For ScInO3 (R3c), the share of Sc replaced by Y is to be found at which the lattice parameter c comes to 14.8879 Å ± 0.0200 Å. Each setting is calculated with SevenNet-0 in SevenNet 0.13.0. Calculations are available only at the following settings: 0, 25, 50, 75 and 100 %.

The first run, at 100 %, gives 15.0287 Å. The value obtained at the extreme setting used first is too high. This leaves only the settings on one side to be examined, beginning with 50 %, for which the calculation gives 14.8854 Å.

The result lies close enough to the target of 14.8879 Å, and the search stops after two runs. An exact value of 14.8879 Å would, by interpolation, lie at about 50.9 %.